Which number of layers gives PbSe (Cmcm) the wanted band gap

At which number of layers does the band gap of PbSe (Cmcm) reach 1.122 eV, within 0.020 eV? We answer this with LDA calculations in PySCF 2.15.1. The crystal structures come from a prior relaxation with rev-vdW-DF2. For this question, the workflow performs runs at 1, 2, 3 and 4 layers and at no intermediate setting.

The first run, at 3 layers, gives 0.852 eV.
This is too low, and one run does not show which way to move, so the second run goes to 2 layers. It gives 0.959 eV.
The direction is right, the step too small. A run further on, at 1 layer, yields 1.132 eV.
With the result inside the tolerance around the target of 1.122 eV, the search finishes after three runs.